Screening crystals of space group P3m1 that contain sulfur by effective hole mass

Our goal is an effective hole mass of 0.25 mₑ, within 0.01 mₑ, among 8 crystals of space group P3m1 that contain sulfur. We run r2SCAN in Quantum ESPRESSO on one candidate at a time. The geometries come from an earlier relaxation with PBE.

For each candidate, the band gap is known from previous calculations:

| candidate | band gap (eV) |
|---|---|
| Zn3HgS4 | 1.1 |
| MgHgS2 | 1.0 |
| MgZn2CdS4 | 2.0 |
| Cd2HgS3 | 0.5 |
| ZnHgS2 | 0.6 |
| Zn2CdHgS4 | 0.9 |
| ScCuS2 | 1.2 |
| Li4S3O | 0.9 |

Earlier results for crystals of space group P3m1 that contain sulfur show that those with a larger band gap mostly have a larger effective hole mass. We use this to guide the choice.

The first candidate is Zn2CdHgS4, and its effective hole mass comes out as 0.37 mₑ.

Too high. We pick ZnHgS2, whose band gap is smaller at 0.6 eV, and obtain 0.24 mₑ.

With this result, the crystal we were after has been found.